Target density for ScIn3O6 (R3): scan of share of In replaced by Ga

At which share of In replaced by Ga does the density of ScIn3O6 (R3) reach 6.3 g/cm³ within 0.1 g/cm³? Determined by calculations with PBEsol in Quantum ESPRESSO. The available settings are limited to 0, 33.3, 66.7 and 100 %.

At 66.7 % the value is 6.1 g/cm³. Too low, direction unknown from one run. Second run at 0 % gives 6.5 g/cm³.

By a straight line through the last two runs, the target lies at about 33 %. Run at 33.3 %, the nearest available: 6.3 g/cm³. The search is complete after three runs, as this result lies within tolerance.